# Selection by Debye temperature from crystals of space group Pmm2 that contain sulfur

This entry searches 17 crystals of space group Pmm2 that contain sulfur for a Debye temperature of 226.38 K within 7.00 K, calculating one candidate at a time by PBEsol in VASP 6.6.1. Earlier calculations give the following values of mean nearest-neighbour distance for the candidates.

| candidate | mean nearest-neighbour distance (Å) |
|---|---|
| Hg4SeS3 | 2.563 |
| Mg3HgSe2S2 | 2.498 |
| AlCuSeS | 2.300 |
| Hg4Te3S | 2.690 |
| Zn3HgSe2S2 | 2.392 |
| SnPbSeS | 2.861 |
| Mg3CdTe2SeS | 2.583 |
| AlGaTeS2 | 2.341 |
| Cd4TeSeS2 | 2.589 |
| ScAgTeS | 2.549 |
| BeCdSeS | 2.274 |
| YAgSO | 2.287 |
| ScCuTeS | 2.438 |
| Mg2ZnHgTe3S | 2.583 |
| LiScTeS | 2.497 |
| Mg3CdTeSeS2 | 2.529 |
| NaYSO | 2.329 |

For crystals of space group Pmm2 that contain sulfur, earlier results show that a lower Debye temperature mostly comes with a larger mean nearest-neighbour distance. This guides my choice among the candidates.

Beginning with Mg2ZnHgTe3S, I get 186.91 K. The result stays under the target, so the next candidate should have a smaller mean nearest-neighbour distance. For LiScTeS, with 2.497 Å, I get 327.96 K. From the last two results, a straight line points to a mean nearest-neighbour distance of about 2.559 Å. I take Hg4SeS3, whose mean nearest-neighbour distance of 2.563 Å is the closest remaining, and get 158.02 K. Drawing a straight line through the two latest results, I expect the target at a mean nearest-neighbour distance of roughly 2.536 Å. Among those left, Mg3CdTeSeS2, at 2.529 Å, is nearest, and I obtain 231.38 K. The search is complete after four runs, since this is the crystal sought.